The target is an in-plane stress of -1.215 GPa for MnCo3 (P4/mmm), with a tolerance of 0.200 GPa. We vary the biaxial strain in the (001) plane and compute each setting with MACE-MPA-0 in MACE. The setup permits runs at -2, -1, +1 and +2 %. No intermediate or further settings enter the calculation.

We start at +2 % and obtain 3.046 GPa. So far the value is too high. We know that more stretching needs more tensile stress. The next run therefore uses -1 % and returns -1.116 GPa. That meets the tolerance, so no further run is needed.